## Setting the band gap of KLi2BN2 (I4/mmm) by adjusting the biaxial strain in the (110) plane

At what biaxial strain in the (110) plane does KLi2BN2 (I4/mmm) reach a band gap of 3.394 eV, to within 0.006 eV? Calculations with LDA in Quantum ESPRESSO 7.5 answer this. The set of possible runs is fixed: 0, +0.5, +1 and +1.5 %.

At +0.5 %, the first value obtained is 3.479 eV. Too high, then, and with one run there is no telling which direction helps. A run at 0 % follows and yields 3.519 eV. A straight line through the last two runs reaches the target at about +1.56 %. The nearest available setting is +1.5 %, which gives 3.398 eV. The result lies within the tolerance, which ends the search after three runs.